# Screening crystals that contain palladium by Young's modulus

Among 13 crystals that contain palladium, I looked for one with a Young's modulus of 78.0 GPa to within 8.0 GPa, running PET-OMat-S in UPET on one candidate after the other.

The table lists the volume per atom for each candidate, as obtained in earlier calculations.

| candidate | structure | volume per atom (Å³) |
|---|---|---|
| Ni2AgAuPd2Sn2 | P3m1 | 18.81 |
| Fe3Co8Pd | P2/m | 11.49 |
| In4AuPd | P4/mmm | 23.59 |
| AlCuPd2 | I4/mmm | 13.93 |
| BaPd2Bi2 | P4/mmm | 28.00 |
| NiPdPtRu | Pmmm | 13.92 |
| Y2CdPdSn4 | P4/mmm | 23.78 |
| ZnAl4Pd | I422 | 16.26 |
| Al4NiPd | P4/mmm | 16.34 |
| Na4PdPtC4 | P-3m1 | 18.61 |
| FeNi2Pd | P4/mmm | 12.29 |
| PdRuSi4 | P4/mmm | 15.65 |
| PdRu3 | Cu3Au type | 14.08 |

For crystals that contain palladium, earlier results link a larger volume per atom to a lower Young's modulus in most cases. This is used to pick the next candidate. I started with FeNi2Pd and got a Young's modulus of 215.4 GPa. The last result lies above the target. Going to a larger volume per atom, the choice is Na4PdPtC4 with 18.61 Å³, giving 59.0 GPa. To bring the value up, the next candidate has a smaller volume per atom: Al4NiPd (16.34 Å³). The result is 139.0 GPa. The closest we got was 59.0 GPa for Na4PdPtC4. Based on the computed values and the rule the search followed, the volume per atom we are looking for should lie between 16.34 Å³ and 18.61 Å³. There is no untried candidate in that range, so the search stops here.